We look for the biaxial strain in the (001) plane that brings the in-plane stress of Cd6Te3SeS2 (Cm) to 0.6 GPa (tolerance 0.1 GPa), calculating with PET-MAD-S 1.6 in UPET. Runs are restricted to -2, -1, +1 and +2 %, and no other settings can be requested.

The search begins at -2 %, with a result of -1.2 GPa. So far the result is too low. It is known that more stretching needs more tensile stress, so -1 % is the next setting to try. It gives -0.6 GPa. From a linear estimate the target lies at about +1.0 %. Running at the nearest setting, +1 %, yields 0.5 GPa. With this result inside the tolerance, the search is complete.